This part concerns WSe2 (P6_3/mmc). Using rev-vdW-DF2 calculations in CP2K, I search for the shear strain between [1-100] and [11-20] at which its mean nearest-neighbour distance is 2.524 Å, give or take 0.001 Å. I can only run calculations at the following settings: 0, +2.25, +4.5 and +6.75 %.

I started at 0 %, which gives 2.548 Å. Since the first value, taken at one end of the available settings, was too high, the remaining candidates all lie on a single side. Next comes +4.5 %, and it gives 2.532 Å. Fitting a line to the last two runs puts the target at about +6.8 %, so I went to +6.75 % as the nearest setting. It gives 2.524 Å. Since this is within the tolerance, no further runs were needed.